Selecting from crystals that contain oxygen a crystal with a required effective hole mass

The question in this section is which of 12 crystals that contain oxygen has an effective hole mass of 0.94 mₑ, to within 0.04 mₑ. The effective hole mass was calculated one candidate at a time with PBE+D3(BJ) in VASP. All structures had first been relaxed with PBEsol, and these relaxed structures were then used for the calculations. The band gap of each candidate is already known from earlier calculations and is listed in the table below.

| candidate | structure | band gap (eV) |
|---|---|---|
| MgZnO2 | Cm | 1.972 |
| Ag8SO3 | F-43m | 0.423 |
| Na3Cu5O4 | Cm | 0.906 |
| LaLuAl2O6 | P4/nbm | 3.554 |
| BaSn2PbO6 | Amm2 | 1.151 |
| SiGe3O8 | R-3 | 1.662 |
| Si3GeO8 | C2 | 4.624 |
| ZnHgSe2O8 | Pm | 1.473 |
| SiGe2SnO8 | Imm2 | 1.769 |
| Li3AlGa2SO5 | P1 | 3.186 |
| Si3GeO8 | P3 | 4.705 |
| ZnHgS2O8 | Pm | 2.269 |

Previous results indicate that, for crystals that contain oxygen, those with a larger band gap tend to have a larger effective hole mass as well. I used this to select the candidates. For the first candidate, Si3GeO8 (P3), the effective hole mass is 1.92 mₑ. As this is too high, a crystal with a smaller band gap was needed, and ZnHgS2O8, at 2.269 eV, gives 1.65 mₑ. The value is above the target, so the next candidate has a smaller band gap. This is Ag8SO3 (0.423 eV), which gives 0.47 mₑ. The last two results give a linear estimate of about 1.158 eV for the band gap. Among those left, BaSn2PbO6 comes nearest at 1.151 eV, and its result is 1.43 mₑ. A linear estimate based on the last two results suggests a band gap of about 0.779 eV. Of the remaining crystals, Na3Cu5O4 (0.906 eV) lies nearest to this, and its result is 0.96 mₑ. Since this is within the tolerance, the search ended here with the crystal that was being looked for, having needed five runs.